This search goes through 12 crystals that contain oxygen to find one with a band gap of 1.815 eV, within 0.100 eV. The band gap is calculated for one candidate at a time, using PBEsol in GPAW. We start from the formation energy of the candidates, which earlier calculations have already provided.

| candidate | structure | formation energy (eV/atom) |
|---|---|---|
| HfSnO4 | P2_1/c | -2.6057 |
| CeFePO | P4/nmm | -2.0387 |
| Pb2Sb3AsO12 | P312 | -1.4235 |
| HfSn2Pb3O9 | P4/mmm | -1.8002 |
| KLaZrHfO6 | F-43m | -3.1882 |
| CaPtO2 | R-3m | -1.4257 |
| BaGeO3 | cubic perovskite | -2.2081 |
| W2S3O3 | Cmmm | -1.0851 |
| Ca3ZnO4 | Pm-3m | -2.5412 |
| MgMnO3 | R-3 | -2.1634 |
| AgPO3 | R-3c | -0.8086 |
| VPO5 | C2/m | -2.2246 |

The choice is guided by a trend seen in earlier results for crystals that contain oxygen: the ones with a higher formation energy mostly have a smaller band gap. Our first calculation is for KLaZrHfO6. The result is 2.698 eV. Too high, so the next candidate should have a higher formation energy. We take HfSnO4 (-2.6057 eV/atom) and get 2.592 eV. That is too high. The next candidate, MgMnO3, has a higher formation energy (-2.1634 eV/atom) and gives 1.883 eV. This is close enough to the target of 1.815 eV, so the search ends with this crystal after three runs.